Selecting one of the crystals that contain niobium by its formation energy

Which of 14 crystals that contain niobium has a formation energy of -1.5090 eV/atom, within 0.1000 eV/atom? The formation energy is calculated for one candidate at a time with PBEsol in Quantum ESPRESSO 7.5. Earlier calculations give the volume per atom of each candidate:

| candidate | structure | volume per atom (Å³) |
|---|---|---|
| NbIr | Pmma | 15.62 |
| TaNbN2 | P4/mmm | 10.48 |
| Ti2NbVN4 | R3m | 9.39 |
| TiNbSi4 | Pmma | 14.29 |
| TaNb2P3 | Cmmm | 15.87 |
| HfNb | C2/m | 19.55 |
| LiNbF3 | P6_3/mmc | 17.36 |
| Li2TaNbO6 | C2 | 11.88 |
| NbAlPb2O6 | P4/mmm | 12.13 |
| LaY3Ta2Nb2O16 | C2 | 12.40 |
| NbP | rock salt | 15.80 |
| Ti3Nb3Al2C4 | P3m1 | 12.72 |
| NbAl2 | I4/mmm | 16.11 |
| TiNb2N3 | P-3m1 | 10.09 |

In earlier results on crystals that contain niobium, the formation energy was mostly higher for those with a larger volume per atom. This trend guides the choice.

The first candidate is NbP, with a formation energy of -0.6978 eV/atom.

This is too high, so the next candidate has a smaller volume per atom: Ti3Nb3Al2C4, at 12.72 Å³. It gives -0.7640 eV/atom.

The last result is above the target, so TaNbN2 follows, whose volume per atom of 10.48 Å³ is smaller. It yields -1.1450 eV/atom.

The result lies above the target. A crystal with a smaller volume per atom comes next, Ti2NbVN4 (9.39 Å³), and gives -1.5750 eV/atom.

Ti2NbVN4 gives -1.5750 eV/atom and thus meets the target of -1.5090 eV/atom.